## Selection of crystals with the cubic perovskite structure by maximum zone-centre phonon frequency without LO shift

Among 8 crystals with the cubic perovskite structure, one with a maximum zone-centre phonon frequency without LO shift of 620 cm⁻¹, within 30 cm⁻¹, was sought. Candidates were calculated one after another with PET-OMAD-S, using UPET. Earlier calculations had given the mean nearest-neighbour distance for each candidate, listed in the table below.

```
candidate  mean nearest-neighbour distance (Å)
BaSnO3                                  2.2338
SrSnO3                                  2.1975
SrWO3                                   2.1502
MgTlH3                                  2.1519
BaZrO3                                  2.2647
KHgCl3                                  2.8257
CaSnO3                                  2.1763
KNbH3                                   2.1321
```

Among crystals with the cubic perovskite structure, a larger mean nearest-neighbour distance had mostly gone with a lower maximum zone-centre phonon frequency without LO shift in earlier results. The choice was guided by this.

The first candidate was CaSnO3, whose maximum zone-centre phonon frequency without LO shift came out as 739 cm⁻¹.

A candidate with a larger mean nearest-neighbour distance was needed because the result was too high. BaSnO3, with 2.2338 Å, gave 606 cm⁻¹.

With this result the crystal sought was found, and no further candidates were calculated.